For Ti3IrSi4 (Pm), the question is which share of Si replaced by Bi brings the lattice parameter c to 6.092 Å, within 0.020 Å. Runs with LDA in the unnamed plane-wave code settle it. Only a discrete set of settings can be examined here, namely 0, 6.25, 12.5 and 25 %.

At 25 %, the starting point, the result is 7.057 Å. A value that is too high at the very edge of the range leaves only one side to search. Of the settings on that side, 6.25 % comes next. It gives 6.146 Å. This is closer, but not yet close enough. Going further in the same direction, to 0 %, we obtain 6.087 Å. This is close enough to the target, and no further run is needed.

The following table summarizes the runs just described, listed in the order in which they were made.

| share replaced (%) | c (Å) |
|---|---|
| 25 | 7.057 |
| 6.25 | 6.146 |
| 0 | 6.087 |